Calculations with PBEsol in Quantum ESPRESSO 7.5 are used to identify, among 9 yttrium vacancies, a crystal with a defect formation energy of 14.47 eV, within 0.40 eV. Candidates are taken one at a time.

For each candidate, the outward shift of the neighbours has been determined in earlier calculations:

```
candidate  crystal structure                                     defect  mean outward shift of neighbours (Å)
YSc4N5                  I4/m                Y vacancy, cell of 39 atoms                                 0.091
Y2SiGeO7                  Cm                Y vacancy, cell of 32 atoms                                 0.430
YScGaInN4               P2/m                Y vacancy, cell of 31 atoms                                 0.104
Y2TaNbO8                  P2  Y vacancy (site 1 of 2), cell of 23 atoms                                 0.164
Y3Sc2GaN6               P3m1  Y vacancy (site 3 of 3), cell of 35 atoms                                 0.173
YSb                rock salt                Y vacancy, cell of 31 atoms                                -0.043
LaYB4C4                 P4/m                Y vacancy, cell of 39 atoms                                 0.023
YNbO4                   C2/c                Y vacancy, cell of 23 atoms                                 0.151
YIn2N3                 P-3m1                Y vacancy, cell of 23 atoms                                 0.134
```

In selecting candidates, use was made of the observation that yttrium vacancies with a larger outward shift of the neighbours mostly have a higher defect formation energy, according to earlier results.

The search begins with the Y vacancy in Y2TaNbO8, which gives 14.90 eV. This result is too high, so a crystal with a smaller outward shift of the neighbours is taken next: the Y vacancy in YIn2N3, with 0.134 Å. It gives 8.33 eV. To raise the result, a candidate with a larger outward shift of the neighbours is selected: the Y vacancy in YNbO4 (0.151 Å), giving 14.89 eV. The search ended without a result. On the evidence of the computed values and the rule that guided the selection, the sought crystal would have an outward shift of the neighbours between 0.134 Å and 0.151 Å, but none of the remaining untried candidates falls within that range. The closest value obtained was that of the Y vacancy in YNbO4, at 14.89 eV.